At which biaxial strain in the (001) plane does Zn4TeS3 (Cm) have a volume per atom of 21.74 Å³? Tolerance 0.04 Å³. Runs use PBE in CP2K 2026.2. The available settings are -3, -2, -1 and 0 %. Nothing in between can be run.

First run at 0 %: 22.50 Å³. Value too high at this point. Stretching a crystal usually gives it more volume, so we try -2 % next. The run gives 22.00 Å³. By a straight line through the last two points, the target lies at about -3.0 %. The run at -3 %, the closest setting available, gives 21.75 Å³. This is within the tolerance of the target. The search ends.